The goal is a volume per atom of 11.472 Å³ for TaSi2C3 (P3m1), give or take 0.020 Å³. The question is what biaxial strain in the (0001) plane gets there. We use PET-MAD-S 1.6 calculations in UPET to find out. Runs were possible at a fixed set of settings only. These were -2.4, -1.6, -0.8 and 0 %.

The search begins at 0 %, with a result of 11.601 Å³.

The search tries -1.6 % next and gets 11.325 Å³. The reason for this choice is simple. The value was too high, and stretching a crystal usually gives it more volume.

Fitting a straight line to the last two runs gives about -0.75 %. So the next run is at -0.8 %. It gives 11.468 Å³.

That meets the target of 11.472 Å³, so the search is over.